**Locating the strain along a shortest lattice vector under uniaxial stress that yields a desired minimum direct gap for Ga2SeS (single layer)**

For Ga2SeS (single layer), we vary the strain along a shortest lattice vector under uniaxial stress until the minimum direct gap matches 1.954 eV to within 0.010 eV, calculated with PBE in FLEUR MaX-R8.1. No setting other than -1, 0, +1 and +2 % can be sampled.

Starting from 0 %, the calculation gives 2.118 eV. The value is too high. To learn which way to move, a second run at +2 % is made, giving 1.954 eV. The search is complete after two runs, since this value matches the target within the tolerance.